### Si3GeO8 (C2): finding the pressure that gives the wanted mean nearest-neighbour distance

At which pressure does the mean nearest-neighbour distance of Si3GeO8 (C2) reach 1.6228 Å, within 0.0005 Å? I answered this with PBEsol calculations in the unnamed code. Runs are possible at 0, 4, 8, 12 and 16 GPa and at no other settings.

First run: 12 GPa, result 1.6254 Å.

The result so far is too high. Since pressure usually brings the atoms closer together, I moved to 16 GPa, which gives 1.6225 Å.

This lies within the tolerance, which ends the search after two runs.